# Biaxial strain in the (001) plane as a control parameter for the strain normal to the plane of AlGa5P6 (Cm)

This protocol describes a search for the biaxial strain in the (001) plane at which the strain normal to the plane of AlGa5P6 (Cm) equals 0.607 % within 0.100 %. All runs use PET-OMAD-S+D3(BJ) in UPET. The runs can only be carried out at the following settings: -2, -1, +1 and +2 %.

We begin with +1 %, which yields −0.541 %. Known from physics: a crystal that is stretched in a plane usually gets thinner across it. With the current value too low, the search moves to −2 % and obtains 1.153 %. The last two runs, joined by a straight line, point to roughly −1.0 %. At −1 %, the nearest setting available, the result is 0.565 %. The target is reached within the tolerance after three runs, and the search is complete.